This search goes through 15 crystals that contain strontium one at a time, calculating the elastic constant C33 with MACE-MPA-0 in MACE 0.3.16, until one reaches 272 GPa within 9 GPa. The formation energy of each candidate is known from earlier calculations:

```json
[
  {"candidate": "BaSrBi5Sb (P4/mmm)", "formation energy (eV/atom)": -0.465},
  {"candidate": "SrCd2As2 (P-3m1)", "formation energy (eV/atom)": -0.637},
  {"candidate": "SrIn2SbP (P6_3mc)", "formation energy (eV/atom)": -0.501},
  {"candidate": "BaSrRu2O6 (P4/mmm)", "formation energy (eV/atom)": -1.877},
  {"candidate": "SrCa2BiP (P4/mmm)", "formation energy (eV/atom)": -0.905},
  {"candidate": "SrAl2SnO6 (P4/mmm)", "formation energy (eV/atom)": -2.432},
  {"candidate": "BaSr2Hf3O9 (P-3m1)", "formation energy (eV/atom)": -3.523},
  {"candidate": "SrCaSn2O6 (P4/mmm)", "formation energy (eV/atom)": -2.285},
  {"candidate": "SrPtTeO6 (P312)", "formation energy (eV/atom)": -1.614},
  {"candidate": "SrSi2 (P6/mmm)", "formation energy (eV/atom)": -0.324},
  {"candidate": "Sr2AlBiO6 (P4/mmm)", "formation energy (eV/atom)": -2.318},
  {"candidate": "SrPbO2 (P4/mmm)", "formation energy (eV/atom)": -1.988},
  {"candidate": "Sr3Ti2RuO9 (P-3m1)", "formation energy (eV/atom)": -2.841},
  {"candidate": "SrGe2 (I4/mmm)", "formation energy (eV/atom)": -0.198},
  {"candidate": "Sr4Au3PtAs4 (P6_3/mmc)", "formation energy (eV/atom)": -0.955}
]
```

Previous results suggest that, for crystals that contain strontium, the elastic constant C33 is mostly lower where the formation energy is higher. Candidates are picked with this in mind.

We begin with SrPtTeO6. Its elastic constant C33 is calculated as 122 GPa.

The value falls short, so we pick BaSr2Hf3O9, with a lower formation energy of −3.523 eV/atom. Result: 275 GPa.

That is the one. Two runs in all.